Finding the biaxial strain in the (001) plane at which Ba2TiSnO6 (P4/mmm) attains a chosen band gap

Using PBE in CP2K 2026.2, I searched for the biaxial strain in the (001) plane at which the calculated band gap of Ba2TiSnO6 (P4/mmm) equals 2.25 eV to within 0.02 eV. Calculations can be carried out only at the following settings: -3, -2, -1 and 0 %.

The first run, at 0 %, gave 1.98 eV.

My first run, at an end of the range of settings, fell short of the target. With every remaining setting on one side of it, I continued with -2 % and obtained 2.24 eV.

This lies within the tolerance around the target of 2.25 eV, so I ended the search after two runs.